### ScInN2 (R-3m): search over biaxial strain in the (11-20) plane for a target minimum direct gap

Goal: a minimum direct gap of 2.19 eV for ScInN2 (R-3m), within 0.03 eV, by tuning the biaxial strain in the (11-20) plane. Calculations: PBEsol in VASP 6.6.1. The settings open to me are 0, +1, +2 and +3 %, and nothing else.

Starting at 0 %, I get 2.54 eV.

My starting point was already at the end of the range, and the result there was too high. That leaves only one direction to go, so the next run was +1 %, which gave 2.39 eV.

The last two runs, joined by a straight line, point to about +2.3 %. The closest I can take is +2 %, which gives 2.17 eV.

Close enough to 2.19 eV. Search done.

The table below collects the runs from this entry in the order I ran them.

| strain (%) | minimum direct gap (eV) |
|---|---|
| 0 | 2.54 |
| 1 | 2.39 |
| 2 | 2.17 |